Searching among crystals that contain palladium for a crystal with a chosen maximum zone-centre phonon frequency without LO shift

Calculations at the PBE level in the unnamed code are used here to find, one by one, which of 12 crystals that contain palladium has a maximum zone-centre phonon frequency without LO shift of 209.28 cm⁻¹, within 10.00 cm⁻¹. The table gives the known mean atomic mass of every candidate.

```
candidate     structure  mean atomic mass (u)
Nb2Pd3Te8          Pbam                 117.4
Li2PdO2            Immm                  30.5
PdS2               Pa-3                  56.8
In3Ag2Au3Pd4       Imm2                 131.4
PdTe2              Pa-3                 120.5
ZrPdP2           P4/nmm                  64.9
HgPd3C            Pm-3m                 106.4
KAgPdBr4           Pmmm                  81.9
NiPdGe2          Pmn2_1                  77.6
LaPd2Si2         I4/mmm                  81.6
Pd4C              Pm-3m                  87.5
PdSe2              Pa-3                  88.1
```

For crystals that contain palladium, earlier results indicate that maximum zone-centre phonon frequency without LO shift mostly falls where mean atomic mass is higher. The search uses this to pick candidates.

For the first candidate, NiPdGe2, the maximum zone-centre phonon frequency without LO shift comes out at 257.27 cm⁻¹. Too high. Next is PdSe2, whose mean atomic mass of 88.1 u is higher, with a result of 210.47 cm⁻¹. With this result the crystal that was looked for has been found.